### Target density in crystals of the CdI2 type that contain oxygen: candidate search

Target: a density of 5.85 g/cm³, within 0.20 g/cm³, among 8 crystals of the CdI2 type that contain oxygen. Candidates are calculated one at a time with PBEsol in the unnamed plane-wave code. The mean atomic mass of each candidate is already known:

| candidate | mean atomic mass (u) |
|---|---|
| TaO2 | 71.0 |
| CeO2 | 57.4 |
| PbO2 | 79.7 |
| TiO2 | 26.6 |
| HfO2 | 70.2 |
| SiO2 | 20.0 |
| CrO2 | 28.0 |
| SnO2 | 50.2 |

Guide for the choice: in earlier results on crystals of the CdI2 type that contain oxygen, those with a higher mean atomic mass mostly had a higher density.

TiO2 is calculated first: 3.47 g/cm³. That is too low. Next comes a crystal with a higher mean atomic mass: SnO2, at 50.2 u. It gives 5.71 g/cm³. This crystal satisfies the search for 5.85 g/cm³. Total: two runs.